We look for the share of Ge replaced by Si that gives GeO2 (rutile) a bulk modulus of 247 GPa, within 3 GPa, using PBEsol calculations in VASP 6.6.1. The available runs cover 0, 25, 50, 75 and 100 % and nothing in between.

Starting from 50 %, the calculation gives 259 GPa.

The result lies above the target, and one run cannot tell whether to raise or lower the setting. A second run at 25 % probes this and gives 245 GPa.

With 245 GPa at 25 %, the target is reached, after two runs.